Which share of Sn replaced by Zr gives TiSn3S8 (R-3m) a volume per atom of 22.15 Å³, within 0.03 Å³? To find out, we calculate the volume per atom with PBEsol in VASP 6.6.1 at several settings. We can carry out runs at 0, 33.3, 66.7 and 100 % and at no other settings.

We begin at 100 % and obtain 21.68 Å³.

Starting at an end of the range gave a value that was too low. That leaves a single direction to search in, and the next choice is 66.7 %. It yields 21.98 Å³.

A straight line through the last two runs reaches the target at about 48 %. The nearest setting available is 33.3 %, which gives 22.14 Å³.

This meets the tolerance, and no further runs are needed.